Search for a target effective electron mass in a set of crystals that contain sulfur

Which of 11 crystals that contain sulfur has an effective electron mass of 0.372 mₑ, within 0.010 mₑ? The effective electron mass is calculated for one candidate at a time with PBE+U in VASP.

The table below lists the minimum direct gap of each candidate, taken from previous calculations.

```json
[
  {"candidate": "MgPb2SeS2 (P3m1)", "minimum direct gap (eV)": 0.756},
  {"candidate": "BaTiSO2 (P4/mmm)", "minimum direct gap (eV)": 1.178},
  {"candidate": "HgPb2SeS2 (P3m1)", "minimum direct gap (eV)": 0.677},
  {"candidate": "ZnPbSeS (P3m1)", "minimum direct gap (eV)": 1.617},
  {"candidate": "Li6ZnS4 (P6_3mc)", "minimum direct gap (eV)": 3.223},
  {"candidate": "MgPbS2 (P3m1)", "minimum direct gap (eV)": 1.773},
  {"candidate": "Zn2SeS (P3m1)", "minimum direct gap (eV)": 1.717},
  {"candidate": "Zn2TeS (R3m)", "minimum direct gap (eV)": 0.461},
  {"candidate": "HgPbS2 (P3m1)", "minimum direct gap (eV)": 0.797},
  {"candidate": "Cu2S (Pn-3m)", "minimum direct gap (eV)": 2.318},
  {"candidate": "ZnPbS2 (P3m1)", "minimum direct gap (eV)": 1.596}
]
```

Previous calculations on crystals that contain sulfur show that a larger effective electron mass is mostly found together with a larger minimum direct gap. The next candidate is chosen with this in mind.

For the first candidate, Zn2SeS, the effective electron mass comes out as 0.155 mₑ. Being too low, the last result points to a larger minimum direct gap. Li6ZnS4, with 3.223 eV, is calculated next and gives 0.375 mₑ. With this result inside the tolerance, the crystal is identified and the search stops.